Using PBEsol in VASP 6.6.1, we search for the share of Se replaced by Te that gives SnPbSeS (R3m) a volume per atom of 27.58 Å³, within 0.10 Å³. At settings other than 0, 33.3, 66.7 and 100 %, no runs could be done.

Starting at 0 % gives a value of 25.94 Å³. With the first run at the limit of the range and its value too low, only the settings on the far side were left to try. 33.3 % came next and gave 26.71 Å³.

The last two runs give a linear estimate of about 71 %. The nearest setting to this is 66.7 %, where the result is 27.52 Å³. The difference from the target is within the tolerance, and the search was complete after three runs.

The following table gives every run from this section in the order of calculation.

```
share replaced (%)  volume per atom (Å³)
0                                  25.94
33.3                               26.71
66.7                               27.52
```